A minimum direct gap of 3.46 eV, within 0.05 eV, is to be found among 12 crystals of space group P2/c that contain oxygen. Calculations with PBEsol in SIESTA are carried out for one candidate at a time.

Earlier calculations provide the mean nearest-neighbour distance for every candidate. These values are collected in the following table.

\begin{tabular}{lr}
\hline
candidate & mean nearest-neighbour distance (Å) \\
\hline
ScTaO4 & 1.951 \\
ZrSnO4 & 2.068 \\
ZrGeO4 & 1.938 \\
ZrTiO4 & 1.949 \\
TaAlO4 & 1.903 \\
ScNbO4 & 1.946 \\
ZnWO4 & 1.881 \\
YTaO4 & 1.975 \\
MgWO4 & 1.885 \\
TaInO4 & 1.966 \\
LaTaO4 & 2.004 \\
TiSiO4 & 1.817 \\
\hline
\end{tabular}

The choice is guided by a trend seen in earlier results for crystals of space group P2/c that contain oxygen: among them, a larger mean nearest-neighbour distance mostly goes with a larger minimum direct gap.

1. As the first candidate, ZrGeO4 is taken. Its minimum direct gap comes out as 3.28 eV.
2. This result is too low, so a crystal with a larger mean nearest-neighbour distance is taken next: TaInO4, with a mean nearest-neighbour distance of 1.966 Å. It gives 3.67 eV.
3. If the last two results are joined by a straight line, the target corresponds to a mean nearest-neighbour distance of about 1.951 Å. Among the remaining crystals, ScTaO4, at 1.951 Å, lies nearest. It yields 4.07 eV.
4. Against the expectation from the rule of thumb, the value for ScTaO4 lies further from the target. It follows that the mean nearest-neighbour distance is not all that matters, and further candidates are examined. A crystal with a smaller mean nearest-neighbour distance is needed because the last value is too high. The choice falls on ScNbO4 (mean nearest-neighbour distance 1.946 Å), which gives 3.45 eV.

The result lies within the tolerance of the target, so this is the crystal that was looked for, and the search is concluded after four runs.